The target was a band gap of 3.70 eV for Ga3AlN4 (Cm), within 0.02 eV, reached by varying the biaxial strain in the (001) plane. The calculations used GLLB-SC in GPAW. The geometries came from an earlier relaxation with PBE. Runs were possible only at -1, 0, +1 and +2 %.

At 0 %, the first run gave 3.63 eV. Too low, but one point did not fix the direction. A second run at +2 % gave 3.23 eV.

The direction was wrong, so the search turned to -1 %, which gave 3.71 eV. As this lay within the tolerance, the search stopped here, having used three runs. An interpolation between the runs placed an exact value of 3.70 eV at about -0.88 %.